The target is a density of 8.006 g/cm³, within 0.200 g/cm³. There are 11 crystals that contain silicon to choose from. Candidates are calculated one by one, using PBEsol in GPAW.

Each candidate comes with a known mean atomic mass. The values are listed here.

```
candidate       structure  mean atomic mass (u)
RuSiGe       half-Heusler                  67.3
Fe2Si            P6_3/mmc                  46.6
HfTiSi2O8           I-4m2                  34.2
LiNi2Si           Heusler                  38.1
VSiGe                Fdd2                  50.6
ZrCo6Si3Ge3         P-6m2                  57.5
Si2GeSnO8              C2                  31.3
TiSiO4              I-4m2                  23.3
SiGe5               I-4m2                  65.2
SiGeO4                 P2                  27.5
Ni8SiGe7               Pm                  62.9
```

The choice is guided by earlier results. In crystals that contain silicon, the mean atomic mass and the density mostly rise together. A higher mean atomic mass points to a higher density. First comes Fe2Si. Its result is 7.049 g/cm³. This lies below the target. A higher mean atomic mass should help. ZrCo6Si3Ge3 is taken next, with a mean atomic mass of 57.5 u. The result is 7.771 g/cm³. A linear estimate from the last two results gives a mean atomic mass of about 61.0 u. Ni8SiGe7 is nearest among those left. Its mean atomic mass is 62.9 u, and it gives 8.052 g/cm³. This is the crystal we were looking for.